Using LAMMPS with rigid-ion Morse, I determine at which biaxial strain in the (0001) plane the volume per atom of TiMnO3 (R3c) is 10.69 Å³, to within 0.02 Å³. The set of settings I can compute is fixed to -2.4, -1.6, -0.8 and 0 %, and no other setting can be checked.

Run 1 is at 0 %. It gives 10.75 Å³. So far the value is too high. It is known that stretching a crystal usually gives it more volume. I therefore choose -0.8 % as the next setting and obtain 10.65 Å³. Between -0.8 % and 0 % there is no further setting to try, and the target of 10.69 Å³ falls between their results. Neither is within the tolerance. Closest: -0.8 %, giving 10.65 Å³. Linear estimate for the target: about -0.48 %.